Find the biaxial strain in the (100) plane at which ZrHf3O8 (Pmm2) has a mean nearest-neighbour distance of 2.050 Å, within 0.001 Å. The runs use PBEsol in VASP 6.6.1. Only the settings 0, +0.75, +1.5 and +2.25 % can be used for runs.

A first run at 0 % yields 2.061 Å. Too high already at the end setting: this leaves only the settings on one side. Trying +1.5 % next gives 2.054 Å. The last two runs, joined by a straight line, meet the target at about +2.36 %. At +2.25 %, the nearest setting, the result is 2.050 Å. This lies within the tolerance, so the search ends after three runs.